# Finding the pressure that gives ScGa2InO6 (P3m1) a target static permittivity

The goal is a static permittivity of 19.9, within 0.1, for ScGa2InO6 (P3m1), and the setting we vary is the pressure. All runs use PBEsol in VASP 6.6.1. Only the settings 0, 2, 4 and 6 GPa are available for runs, so the search is limited to these.

The search begins at 0 GPa, where the value is 20.6.

The first run used the setting at the very end of the range, and its result came out too high. That leaves only the settings on one side of it, so the next run used 4 GPa, which gave 19.4.

A linear estimate based on the last two runs suggests about 2.3 GPa, so the next run is at 2 GPa, which comes out at 19.9.

That is close enough to the target of 19.9, and no further runs are needed.